**Setting the volume per atom of RuSe2 (Pa-3) by varying the share of Ru replaced by Ir**

Which share of Ru replaced by Ir gives RuSe2 (Pa-3) a volume per atom of 18.33 Å³, within 0.02 Å³? We address this with MACE-MPA-0 calculations in MACE. Calculations are available only at 0, 25, 50, 75 and 100 %.

At 25 %, the first calculation yields 18.23 Å³.

This value is too low. One run does not show the direction, so we try 50 %. It gives 18.32 Å³.

This is within the tolerance, so no further run is needed.